## Searching crystals that contain manganese for a given Debye temperature

Candidates: 10 crystals that contain manganese. Target Debye temperature: 442 K, within 6 K. Method: MACE-MPA-0 in MACE 0.3.16, one candidate at a time. Earlier calculations supply the volume per atom for each candidate. The table below gives them.

```
candidate   structure  volume per atom (Å³)
Mn2Fe3Co3        Pmmm                  11.6
MnCoPd2          Pmmm                  14.3
MnNi6Sn        P4/mmm                  12.1
Mn5Co3NiPt       P4mm                  12.7
Sr2MnInO5F       Pmmm                  13.5
MnCo2Sb       Heusler                  13.5
NaLiMn2S4          Pm                  21.9
MnCdSn2O6          R3                  13.0
Mn4C3O           R-3m                   9.4
MnZn2CdO4          Pm                  13.9
```

For crystals that contain manganese, volume per atom and Debye temperature tend to move in opposite directions. Earlier results show a larger volume per atom mostly paired with a lower Debye temperature. This steers the choice.

First up: Mn2Fe3Co3, with a calculated Debye temperature of 452 K.

The result is too high. Next is Mn5Co3NiPt, with a larger volume per atom (12.7 Å³). It gives 427 K.

The linear estimate calls for a volume per atom near 12.0 Å³. The closest remaining candidate is MnNi6Sn, with 12.1 Å³. The result is 446 K.

This is the crystal sought. The search ends after three runs.